## Finding the strain along [010] under uniaxial stress that gives ZrTiSi2 (Pmn2_1) the wanted volume per atom

Goal: find the strain along [010] under uniaxial stress at which ZrTiSi2 (Pmn2_1) has a volume per atom of 15.793 Å³, give or take 0.020 Å³. Method: PBEsol in Quantum ESPRESSO 7.5. For this check, the available settings are -4.5, -3, -1.5 and 0 %, so the answer has to come from one of those.

First run at 0 %: 15.903 Å³. Stretching a crystal usually gives it more volume. Given that the value is too high, -3 % is the sensible next setting, and it gives 15.692 Å³. A linear estimate gives about -1.6 %. The closest available setting is -1.5 %, with 15.796 Å³. That is within the tolerance, so the search stops here.